**The mean nearest-neighbour distance of crystals of space group R32 that contain tungsten: a targeted search**

This page records a search among 8 crystals of space group R32 that contain tungsten for a mean nearest-neighbour distance of 2.668 Å (tolerance 0.020 Å). Each candidate was calculated individually with PBE as implemented in GPAW 26.7.0.

The table below lists the mean atomic mass of each candidate, which is already known.

\begin{tabular}{lr}
\hline
candidate & mean atomic mass (u) \\
\hline
Hf3Ga2W3 & 153.30 \\
Hf3W3Sb2 & 166.31 \\
Hf3W3Bi2 & 188.12 \\
VW2N3 & 76.77 \\
Na3W5 & 123.52 \\
Ru11W & 107.97 \\
WMo2C3 & 68.63 \\
W2MoC3 & 83.28 \\
\hline
\end{tabular}

The selection is guided by earlier results for crystals of space group R32 that contain tungsten: in these, a higher mean atomic mass mostly goes with a larger mean nearest-neighbour distance.

The first candidate is Hf3W3Bi2, whose mean nearest-neighbour distance comes out as 2.779 Å. To lower the result, a candidate with a lower mean atomic mass is needed. Hf3Ga2W3, at 153.30 u, gives 2.676 Å. Since the value is within the tolerance, this crystal is identified as the one sought, and no further candidates need to be examined.